For GeO2 (P3_221), we want to find the share of Ge replaced by Ti at which the formation energy comes to −2.3197 eV/atom, within 0.0900 eV/atom. We answer this with calculations using PBE in VASP 6.6.1. We cannot choose any setting we like here. The only ones we can run are 0, 33.3, 66.7 and 100 %.

As a starting point we choose 66.7 %, and the calculation gives −2.5622 eV/atom. We are too low so far. A single run does not show which way to go, so a second run at 33.3 % is needed. It gives −2.0915 eV/atom. The search ends without a matching setting. The target of −2.3197 eV/atom lies between the results for 33.3 % and 66.7 %, which are neighbouring settings, but neither result is within the tolerance. The closer of the two is 33.3 %, with −2.0915 eV/atom. A straight line between the two results would reach the target at about 49 %.